# Locating a crystal of required ionisation energy among films that contain chlorine

Which of 13 films that contain chlorine has an ionisation energy of 5.45 eV, within 0.10 eV? The ionisation energy is calculated with PBEsol in Quantum ESPRESSO, one candidate at a time. For each candidate, the table lists the band gap obtained in earlier calculations.

```
candidate	crystal structure	film	band gap (eV)
Rb4HCl3(110)	P4/mmm	6.5 Å	3.03
PbClF(100)	P4/nmm	8.1 Å	3.80
BaHCl(100)	P4/nmm	10.9 Å	3.31
AgCl(001)	–	11 Å, Ag at the surface	0.94
Ca2ClF3(010)	–	7 Å, Cl at the surface	6.01
Na3Li3I2Cl4(110)	P2/m	10.4 Å	3.30
Hg2P3Cl(001)	C2/c	11.2 Å	0.34
Cs2SnBrCl5(100)	I4mm	14.8 Å	2.31
Mg3H2Cl4(100)	–	7 Å, Cl at the surface	4.40
Rb2ICl(110)	P4/mmm	14.6 Å	3.50
Rb2K3Cl5(010)	C2/m	5.3 Å	4.30
CaCl2(111)	fluorite	3.8 Å	5.01
K3Na2Cl5(010)	Immm	12.1 Å	4.96
```

The choice is guided by a trend seen in earlier results for films that contain chlorine: where the band gap is larger, the ionisation energy is mostly higher.

We start with PbClF(100), which gives 6.73 eV. This is too high, so a crystal with a smaller band gap is taken next: Cs2SnBrCl5(100), with 2.31 eV. It gives 7.00 eV. The result for Cs2SnBrCl5(100) does not follow the rule of thumb, since it is further from the target. The band gap is only part of the picture, and the search goes on. Since the value exceeds the target, we turn to a crystal with a smaller band gap, Hg2P3Cl(001) (0.34 eV). Its result is 5.16 eV. The last two points, taken on a straight line, give about 0.65 eV as the band gap for the target. The nearest remaining crystal is AgCl(001), at 0.94 eV, and it yields 5.46 eV. This matches the target of 5.45 eV within the tolerance. The crystal sought has been found.